Screening crystals of space group P3m1 that contain tin for a chosen value of the band gap

Which of 10 crystals of space group P3m1 that contain tin has a band gap of 0.506 eV, within 0.100 eV, is settled here by calculating the candidates one after another with PBE in CP2K 2026.2. Relaxed structures were taken from a prior step with PBEsol. Listed below is the mean atomic mass of each candidate, which is already known.

```
candidate   mean atomic mass (u)
Si5GeSnC5                     33
Mg4GeSnO8                     30
MnSnPN                        55
Si8Ge3Sn                      47
TiSi2SnO8                     29
Si5SnPbC5                     44
ZrSi2SnO8                     33
CoAgAu4Sn6                   139
SiSn                          73
HfSi2SnO8                     40
```

Within crystals of space group P3m1 that contain tin, earlier results show that the band gap is mostly smaller where the mean atomic mass is higher. This tendency guides the selection. First, ZrSi2SnO8 is calculated, giving a band gap of 3.103 eV. To bring the value down, the next candidate is SiSn, whose mean atomic mass is higher at 73 u. The result is 0.485 eV. Here the tolerance is met, and this crystal is the one that was looked for.